**A search over biaxial strain in the (001) plane for a chosen density of Fe2Co2Ni7Pt (Pmm2)**

For Fe2Co2Ni7Pt (Pmm2), the question was at which biaxial strain in the (001) plane its density would equal 9.86 g/cm³, to within 0.01 g/cm³. Runs with PET-OMat-S in UPET 0.3.1 were made to answer it. Runs were possible at 0, +1.5, +3 and +4.5 % and at no intermediate or further settings.

Starting at 0 %, the first result was 10.15 g/cm³. The result up to this point had been too high. As stretching a crystal usually lowers its density, +3 % lay on the side that should correct this, and it gave 9.94 g/cm³.

A linear estimate from the last two runs put the target at about +4.1 %, so the next run was made at the nearest available setting, +4.5 %. It gave 9.86 g/cm³. The search was therefore finished, having reached 9.86 g/cm³ within the tolerance.

The runs were recorded as follows, listed in the order of execution.

```json
[
  {"strain (%)": 0, "density (g/cm³)": 10.15},
  {"strain (%)": 3, "density (g/cm³)": 9.94},
  {"strain (%)": 4.5, "density (g/cm³)": 9.86}
]
```